## Searching crystals of space group R3 that contain nitrogen for a chosen elastic constant C44

Our goal is an elastic constant C44 of 214 GPa, within 5 GPa, among 10 crystals of space group R3 that contain nitrogen. We compute the elastic constant C44 of one candidate after another with MACE-MPA-0 in MACE 0.3.16.

The next table collects the volume per atom for each candidate, as found in earlier calculations.

```json
[
  {"candidate": "Zr3Ge3N8", "volume per atom (Å³)": 12.987},
  {"candidate": "WMoN2", "volume per atom (Å³)": 9.934},
  {"candidate": "Hf3Si3N8", "volume per atom (Å³)": 11.601},
  {"candidate": "Zr3Sn3N8", "volume per atom (Å³)": 15.963},
  {"candidate": "Zr3Si3N8", "volume per atom (Å³)": 11.919},
  {"candidate": "ScGa5N6", "volume per atom (Å³)": 12.013},
  {"candidate": "TaWMoN3", "volume per atom (Å³)": 10.326},
  {"candidate": "In5BN6", "volume per atom (Å³)": 13.749},
  {"candidate": "Si3Ge3N8", "volume per atom (Å³)": 10.726},
  {"candidate": "AlGa5N6", "volume per atom (Å³)": 11.520}
]
```

For crystals of space group R3 that contain nitrogen, earlier results link a larger volume per atom to a lower elastic constant C44 in most cases. We let this steer the search.

Our first choice, Hf3Si3N8, yields 73 GPa.

That is too low, so we turn to a crystal with a smaller volume per atom: WMoN2, with 9.934 Å³. It gives 215 GPa.

That value matches the target, 214 GPa, and the search ends after two runs.